Which of 12 crystals of four elements has a minimum direct gap of 1.957 eV, within 0.100 eV? To find out, the minimum direct gap was calculated for one candidate after another with r2SCAN in the unnamed code. Earlier calculations give the mean nearest-neighbour distance for every candidate, as shown in the following table.

| candidate | mean nearest-neighbour distance (Å) |
|---|---|
| ZnIn2SnO6 (R3) | 2.052 |
| ZrTiSn2O6 (Pmm2) | 1.990 |
| Zr2HfTiSe8 (P-4m2) | 2.643 |
| Zn3Hg3Se2S4 (P3m1) | 2.436 |
| Sc2GeTe2S2 (I-4m2) | 2.720 |
| Cd3HgTe2Se2 (P3m1) | 2.721 |
| Li2HgSiSe4 (I-42m) | 2.394 |
| La2ScInO6 (P2_1/c) | 2.166 |
| Y2CuPSe2 (I-4m2) | 2.601 |
| ZrHfPb2O6 (Pmm2) | 2.134 |
| AlInC3N6 (R3c) | 1.379 |
| GaCd2CuS4 (I-42m) | 2.363 |

For crystals of four elements, earlier results suggest that a larger mean nearest-neighbour distance usually goes with a smaller minimum direct gap. This trend helped to decide which candidate to try next.

The calculation for Y2CuPSe2, the first candidate, gives 1.392 eV. As this is too low, a crystal with a smaller mean nearest-neighbour distance was needed, and Zn3Hg3Se2S4, at 2.436 Å, gives 0.634 eV. This is further from the target than before, despite the mean nearest-neighbour distance of Zn3Hg3Se2S4, so the mean nearest-neighbour distance alone cannot guide the search. I carried on nonetheless. Since the result is too low, I moved to ZnIn2SnO6, whose mean nearest-neighbour distance is smaller at 2.052 Å, and this gives 1.955 eV. The result is within the tolerance of the target, which means this is the crystal being looked for. The search took three runs.